Among 13 point defects in crystals that contain tantalum, a maximum gap near the Fermi level of 2.297 eV (tolerance 0.100 eV) is sought. Each candidate is calculated in turn with PBEsol using Quantum ESPRESSO. Candidates and their distance to the site's neighbours, from prior calculations:

| candidate | crystal structure | defect | mean distance to neighbours (Å) |
|---|---|---|---|
| K3Ta2NbO9 | P4/mmm | Cl-doped, cell of 60 atoms | 2.4004 |
| Ta2NbVO10 | Pm | 5% N | 1.8760 |
| Y2TaNbO8 | C2 | Ba-doped, cell of 24 atoms | 2.5875 |
| NaLiTa2O6 | R3 | Hf-doped, cell of 40 atoms | 2.0591 |
| Na2Ta4O11 | R-3c | Li-doped, cell of 34 atoms | 2.5413 |
| KTaO3 | cubic perovskite | 25% Ba | 2.8189 |
| Ta2O5 | Cmmm | 12.5% W | 1.9496 |
| K3Ta3B2O12 | P-62m | Ni-doped, cell of 40 atoms | 1.7297 |
| K3TaO8 | I-42m | Rb-doped, cell of 24 atoms | 2.8021 |
| LiTaO3 | R3c | Hf-doped, cell of 40 atoms | 2.1302 |
| Ba2TaBiO6 | R-3 | K-doped, cell of 30 atoms | 2.9873 |
| Li2TaNbO6 | R3 | Mo-doped, cell of 40 atoms | 1.9548 |
| YTaO4 | P2_1 | La-doped, cell of 24 atoms | 2.4166 |

In earlier results for point defects in crystals that contain tantalum, the maximum gap near the Fermi level is mostly larger when the distance to the site's neighbours is larger. This is used to choose the next candidate. The search starts with K-doped Ba2TaBiO6, which gives 2.576 eV. Too high. The next choice is KTaO3 with 25% Ba, whose distance to the site's neighbours is smaller at 2.8189 Å. It yields 2.274 eV. This is the crystal that was looked for, after two runs.